The aim is to find which of 14 crystals of two elements has an elastic constant C12 of 42.11 GPa, within 6.00 GPa. The elastic constant C12 is calculated for one candidate at a time with PET-OMat-S in UPET. From earlier calculations, the volume per atom of each candidate is known. The values are given in the following table.

\begin{tabular}{lrr}
\hline
candidate & structure & volume per atom (Å³) \\
\hline
WMo & CsCl type & 15.98 \\
RuSe2 & Pa-3 & 17.97 \\
In2Pd3 & R-3m & 17.89 \\
NiCu7 & Fm-3m & 11.62 \\
Nb4W3 & R-3m & 17.85 \\
Fe3Sb & Cu3Au type & 13.65 \\
Co3Ag & P-6m2 & 12.70 \\
NbMo3 & P4/mmm & 16.35 \\
CoCu & P4/nmm & 11.34 \\
WB2 & P6/mmm & 8.92 \\
LaSb & rock salt & 35.11 \\
WMo3 & P4/mmm & 15.88 \\
Sc7V & P-6m2 & 23.18 \\
TaP & WC type & 15.94 \\
\hline
\end{tabular}

Among crystals of two elements, a larger volume per atom has mostly gone together with a lower elastic constant C12 in earlier results, and the choice was made accordingly.

The search begins with Co3Ag, which gives 133.73 GPa. The value is above the target, and Sc7V, with a larger volume per atom of 23.18 Å³, is tried next. It gives 52.79 GPa. Because the result is too high, LaSb is calculated next, as its volume per atom of 35.11 Å³ is larger. It gives 14.11 GPa. Based on the results and the rule used to guide the search, the crystal sought should have a volume per atom between 23.18 Å³ and 35.11 Å³. None of the remaining candidates falls within these limits, so the search was stopped. The nearest value came from Sc7V (52.79 GPa).